## Looking for a target Debye temperature among crystals of space group P4/mmm

So we have 9 crystals of space group P4/mmm to pick from. Target Debye temperature: 799.5 K, tolerance 3.0 K. Calculations are r2SCAN in VASP, one crystal at a time. Earlier calculations gave the volume per atom for every candidate. The table lists them.

| candidate | volume per atom (Å³) |
|---|---|
| GePbSe2 | 26.0 |
| K2PtCl4 | 29.0 |
| K4SeS | 35.8 |
| K2NiCl4 | 28.4 |
| Hf3Pd5 | 17.1 |
| ThSc | 28.6 |
| SrCa2AsBr3 | 31.6 |
| K2PdCl4 | 29.1 |
| ZrTiC2 | 11.7 |

For crystals of space group P4/mmm, a larger volume per atom mostly goes with a lower Debye temperature. That is what earlier results show. So it guides our choice.

1. First candidate: K2PdCl4. Result: 199.7 K.
2. The value is too low, so we move to a smaller volume per atom. We take ZrTiC2 (11.7 Å³) and get 799.0 K.

So this is the crystal we were looking for.